We look for the shear strain between [11-20] and [0001] that brings the mean nearest-neighbour distance of AlSb (wurtzite) to 2.689 Å, with a tolerance of 0.001 Å, using PBE calculations in VASP 6.6.1. Calculations are possible at 0, +1.5, +3 and +4.5 %, but not at any setting in between.

The first calculation is made at 0 % and gives 2.696 Å. At the extreme setting the value is too high. With no setting further out to try, the search has to continue on the opposite side, and +3 % is the next candidate. Its result is 2.688 Å. This result is close enough to the target, so no further runs are needed. An interpolation between the runs suggests that the value would be exactly 2.689 Å at roughly +2.63 %.